We searched 11 crystals of space group P-3m1 for one with a density of 6.462 g/cm³, to within 0.200 g/cm³. Candidates were calculated one after the other with MACE-MPA-0 in MACE 0.3.16. The mean atomic mass of every candidate is known in advance and is listed below.

| candidate | mean atomic mass (u) |
|---|---|
| VMoAs2 | 74 |
| CoNiAs2 | 67 |
| Zn5Cd2Ni5 | 70 |
| ZrAl4C4 | 27 |
| Au2PdSn3 | 143 |
| CdPb2S3 | 104 |
| Nb2RuN3 | 55 |
| ReMo2O9 | 44 |
| La3Ti2AlO9 | 46 |
| TaNbCo4 | 85 |
| Cr5Te8 | 99 |

Among crystals of space group P-3m1, a higher mean atomic mass mostly goes with a higher density, according to earlier results. This guides which candidate to try next.

Starting with CoNiAs2, we obtain a density of 7.820 g/cm³. Since the result is too high, we moved to a lower mean atomic mass and calculated La3Ti2AlO9 (46 u), obtaining 6.349 g/cm³. With this result, the crystal is identified after two runs.